Question: which of these 12 crystals that contain carbon reaches an effective hole mass of 2.539 mₑ, within 0.070 mₑ? We answer it with PBEsol in VASP, one candidate per run.

Earlier calculations give the band gap of each candidate. The table lists them.

```
candidate   structure  band gap (eV)
YCO              C2/m           2.87
Li2CS3           C2/c           1.45
Si4GeSn3C8        R3m           0.84
LiAgSe3C           Cc           0.76
Rb4CuIrC4       P-3m1           0.68
HfSiCO6            P1           4.66
Mg3ZnC4N8          C2           3.76
CuSeCN            R3m           1.82
Si2SnC3        Cmc2_1           2.38
BeAl2C2         P-3m1           0.95
Tl2CO3           C2/m           2.38
Si9C              I-4           0.65
```

This rule holds for crystals that contain carbon in earlier results: if the band gap is larger, the effective hole mass is mostly larger too. It guides the search. First we calculate Tl2CO3. Its effective hole mass is 2.101 mₑ. This is too low. So we pick a crystal with a larger band gap: YCO, with 2.87 eV. It gives 2.293 mₑ. We draw a straight line through the last two results. It points to a band gap of about 3.50 eV. The closest remaining crystal is Mg3ZnC4N8 (3.76 eV). Its result is 2.084 mₑ. The result for Mg3ZnC4N8 moved away from the target. This goes against the rule of thumb. So the band gap is not all that counts. We continue the search. Since the value is too low, the search moves to a larger band gap. For HfSiCO6, with 4.66 eV, 2.574 mₑ is obtained. The search ends here, after four runs. This is the crystal we looked for.